We ask at which biaxial strain in the (100) plane the maximum zone-centre phonon frequency without LO shift of Sc2Ge2O7 (C2/m) reaches 1043.6 cm⁻¹, within 0.8 cm⁻¹, and answer with HSE06 calculations in the unnamed code. Here the calculation accepts only a few settings, namely -1.5, -0.75, 0, +0.75 and +1.5 %.

The first run, at 0 %, gives 1040.2 cm⁻¹. The result is below the target. To find the direction, we run at +1.5 % as well, and obtain 1030.1 cm⁻¹. The last two runs, joined by a straight line, put the target at about -0.50 %. We take -0.75 % as the nearest setting and find 1043.6 cm⁻¹. We are now within the tolerance, so no further run is needed. The search takes three runs in total.

The following table gathers each of these runs in the sequence we performed them.

```
strain (%)  max. phonon at Γ, no LO shift (cm⁻¹)
0                                         1040.2
1.5                                       1030.1
-0.75                                     1043.6
```